The uniaxial stress of Si2SnO6 (C2) should come to -0.39 GPa, give or take 0.05 GPa. We vary the strain along [100] under uniaxial stress and compute the uniaxial stress with MACE-MPA-0+D3(BJ) in MACE. The available settings are -1, -0.5, +0.5 and +1 %. No other settings can be run.

We start at -0.5 %. The result is -0.26 GPa. So far the result is too high. We know that more stretching needs more tensile stress. This points to -1 %, which gives -0.51 GPa. Between -1 % and -0.5 % there is no further setting to try. Their results enclose the target of -0.39 GPa, yet neither meets the tolerance. The best is -1 %, at -0.51 GPa. A linear estimate puts the target at about -0.76 %.